To find a crystal among 9 titanium vacancies in crystals that contain tungsten with a defect formation energy of 3.149 eV (within 0.100 eV), I calculated candidates one at a time using MACE-MPA-0 in MACE 0.3.16.

From earlier calculations, the maximum shift of a host atom of each candidate is already known:

| candidate | crystal structure | defect | max. shift of a host atom (Å) |
|---|---|---|---|
| TiTaWC3 | Amm2 | Ti vacancy (site 1 of 2), cell of 23 atoms | 0.131 |
| Ti4Al2WC3 | R3m | Ti vacancy (site 4 of 4), cell of 39 atoms | 0.051 |
| Ti2Al12WMo | I4/mmm | Ti vacancy, cell of 31 atoms | 0.170 |
| TiAl6W | P4/mmm | Ti vacancy, cell of 31 atoms | 0.169 |
| HfTi2WSi8 | Pm | Ti vacancy (site 1 of 2), cell of 23 atoms | 0.172 |
| TiWN | P3m1 | Ti vacancy, cell of 26 atoms | 0.106 |
| Ti2W3CN4 | P3m1 | Ti vacancy (site 1 of 2), cell of 39 atoms | 0.198 |
| Ti3Al2W3C4 | P-3m1 | Ti vacancy (6-fold site), cell of 47 atoms | 0.059 |
| TiAlWC | R3m | Ti vacancy, cell of 27 atoms | 0.063 |

Going by earlier results for titanium vacancies in crystals that contain tungsten, those with a larger maximum shift of a host atom mostly have a lower defect formation energy. This guides which one to try.

The first candidate is the Ti vacancy in Ti2W3CN4, and its defect formation energy comes out as 2.422 eV. With the last result too low, the Ti vacancy in TiAl6W follows (maximum shift of a host atom 0.169 Å, which is smaller), and it gives 2.718 eV. A straight line through the last two results puts the target at a maximum shift of a host atom of about 0.127 Å. Of those left, the Ti vacancy in TiTaWC3 comes nearest (0.131 Å), and it gives 5.344 eV. So the search ends without a match. Going by the results so far and the rule that guided the search, the crystal we want should have a maximum shift of a host atom between 0.131 Å and 0.169 Å, but none of the untried candidates lies in that window. The closest I got was the Ti vacancy in TiAl6W, at 2.718 eV.